For Si2GeN4 (Cc), the question is which biaxial strain in the (001) plane yields a band gap of 5.111 eV, within 0.004 eV. The answer is sought through HSE06@PBE calculations performed with GPAW 26.7.0. The structures used here are those obtained from an earlier relaxation with PBEsol. Only the settings -2.25, -1.5, -0.75 and 0 % are accessible to the calculations.

A first calculation is made at 0 %, with the result 4.962 eV. An extreme setting was used for the first run, and the resulting value fell short of the target. The remaining settings all lie on one side of it. Of these, -1.5 % came next and gave 5.101 eV.

The change was in the right direction but insufficient. Continuing to -2.25 % yields 5.110 eV. With this result inside the tolerance, the search stops.